Question: what strain along [0001] under uniaxial stress gives Cu (hcp) a density of 9.25 g/cm³, within 0.01 g/cm³? The runs below use PBEsol as implemented in VASP 6.6.1. The settings I can compute are limited to -1.6, -0.8, 0, +0.8 and +1.6 %.

My first run is at 0 %. It gives 9.29 g/cm³. The value so far is too high. Since stretching a crystal usually lowers its density, I moved to +1.6 %, which gives 9.21 g/cm³. Drawing a straight line through the last two results puts the target near +0.80 %. At +0.8 %, the nearest setting, I obtain 9.25 g/cm³. This meets the target within the tolerance, which ends the search after three runs.